Search for a wanted effective electron mass among crystals of space group P31m

Which of 12 crystals of space group P31m has an effective electron mass of 0.338 mₑ, within 0.010 mₑ? To answer this, the effective electron mass is calculated with r2SCAN in the unnamed plane-wave code for one candidate after another.

For each candidate, the minimum direct gap has been calculated before. These values are collected in the table below.

```
candidate      minimum direct gap (eV)
Zn2CdSn3Se3S3                      1.2
AlGa3In2N6                         1.7
Cd6Te3SeS2                         0.5
Cs3As5O9                           3.8
ZnCd5SeS5                          1.6
Al2Ga3InAs6                        0.9
B6PN5                              4.0
AlIn5N6                            0.6
In5BN6                             0.4
Ca3Zn2CdSe3S3                      2.1
Al5InP6                            2.6
AlGa2In3P6                         1.4
```

The selection is guided by a trend seen in earlier results for crystals of space group P31m: a larger minimum direct gap mostly comes with a larger effective electron mass. The first candidate is Ca3Zn2CdSe3S3, and its effective electron mass comes out at 0.183 mₑ. That is too low. A candidate with a larger minimum direct gap is needed, so Al5InP6 (2.6 eV) comes next and gives 0.332 mₑ. That value is close enough to 0.338 mₑ, so this crystal is the one sought, found after two runs.